The task is to find, among 9 films that contain fluorine, a crystal whose electron affinity is 2.103 eV to within 0.200 eV. Candidates are computed one by one with HSE06@PBE in GPAW 26.7.0. The geometries used here come from an earlier relaxation with LDA.

Earlier calculations give the following values of band gap for the candidates.

| candidate | crystal structure | film | band gap (eV) |
|---|---|---|---|
| MgZnF4(100) | Cmmm | 6.5 Å | 7.08 |
| CdF2(110) | fluorite | 5.6 Å | 5.05 |
| ZnHgF4(100) | – | 10 Å, F at the surface | 3.44 |
| RbGaBrF3(100) | – | 7 Å, Br at the surface | 5.49 |
| Sr2CaF6(11-20) | P-3m1 | 5.9 Å | 7.28 |
| RbGaClF3(100) | – | 7 Å, Cl at the surface | 6.83 |
| NaF(001) | rock salt | 4.5 Å | 7.69 |
| RbF(001) | rock salt | 13.7 Å | 6.82 |
| Zn3Hg3Cl2F10(100) | – | 10 Å, Cl at the surface | 2.00 |

For films that contain fluorine, previous results suggest that the electron affinity is mostly smaller where the band gap is larger. The choice is guided by this. The first candidate is CdF2(110), with an electron affinity of 3.696 eV. Too high. The next candidate, RbF(001), has a larger band gap (6.82 eV) and gives 0.617 eV. A linear estimate based on the last two results suggests a band gap of about 5.97 eV. We therefore calculate RbGaBrF3(100), whose band gap of 5.49 eV is the nearest remaining, and find 2.330 eV. The search ends without a match. On the results so far and the rule guiding the search, the crystal sought should have a band gap between 5.49 eV and 6.82 eV, yet none of the untried candidates falls in that range. The closest result was that of RbGaBrF3(100), at 2.330 eV.